# Setting the mean nearest-neighbour distance of SiGe3O8 (P2/m) by adjustment of the biaxial strain in the (100) plane

For SiGe3O8 (P2/m), the aim is a mean nearest-neighbour distance of 1.867 Å, within 0.001 Å, and the quantity to be varied is the biaxial strain in the (100) plane. The calculations were carried out at the revTPSS level in VASP. Calculations are, however, available only at -1, 0, +1 and +2 %, so the answer must be drawn from these settings alone.

We begin at 0 %, which gives 1.853 Å. Because stretching a crystal usually moves its atoms apart, a value that is too low indicates which side of the range to explore. The next run, at +1 %, yields 1.860 Å.

Taking the last two results to lie on a straight line gives an estimate of about +2.0 %, and the run is made at the nearest available setting, +2 %. It gives 1.867 Å. The result lies within the tolerance, so no further runs are needed.